Calculations with PBEsol in the unnamed plane-wave code determine the biaxial strain in the (100) plane at which CuBSe2 (I-42d) has a maximum zone-centre phonon frequency without LO shift of 597 cm⁻¹, to within 2 cm⁻¹. Runs are available only at -4.5, -3, -1.5 and 0 %.

First run, at -3 %: 608 cm⁻¹. The result exceeds the target, but one point does not fix the direction. Second run at -1.5 %: 596 cm⁻¹. This meets the target of 597 cm⁻¹ within tolerance, so no further runs are needed. Interpolating between the runs gives about -1.62 % for exactly 597 cm⁻¹.